### A crystal with a chosen net spin moment per atom among films that contain hafnium

Finding which of the 12 films that contain hafnium has a net spin moment per atom of 1.490 μB, within 0.020 μB, meant calculating the candidates one after the other, which I did with PBEsol in VASP. From earlier calculations, the mean nearest-neighbour distance of each candidate is already known, as the table below shows.

\begin{tabular}{lrrr}
\hline
candidate & crystal structure & film & mean nearest-neighbour distance (Å) \\
\hline
HfCo2Ni2W(100) & – & 8 Å, Co at the surface & 2.487 \\
HfCoIrSi2(110) & Cmme & 4.8 Å & 2.341 \\
HfTiN2(11-20) & P-6m2 & 8.9 Å & 2.075 \\
Hf2VCN2(010) & Imm2 & 6.6 Å & 2.120 \\
HfAlCo2(110) & – & 9 Å, Al at the surface & 2.516 \\
HfTi6Al(0001) & – & 9 Å, Al at the surface & 2.736 \\
HfMnAu(001) & – & 12 Å, Mn at the surface & 2.771 \\
HfCoSi(110) & half-Heusler & 8.1 Å & 2.351 \\
HfFe2Ni2W(100) & – & 8 Å, Fe at the surface & 2.505 \\
Hf3V2Ni5Si5(110) & – & 10 Å, V at the surface & 2.359 \\
HfCoNiSi2(100) & I-4m2 & 5.5 Å & 2.311 \\
HfVO4(010) & Cmmm & 13.2 Å & 1.922 \\
\hline
\end{tabular}

Since earlier results for films that contain hafnium show that a larger mean nearest-neighbour distance mostly comes with a larger net spin moment per atom, I let this guide the choice. For Hf3V2Ni5Si5(110), the first one I calculated, the result was 0.134 μB. To bring the value up, the next candidate needed a larger mean nearest-neighbour distance, so I took HfMnAu(001) (2.771 Å), which gave 1.492 μB. That makes this crystal the one being looked for, and the search stops here.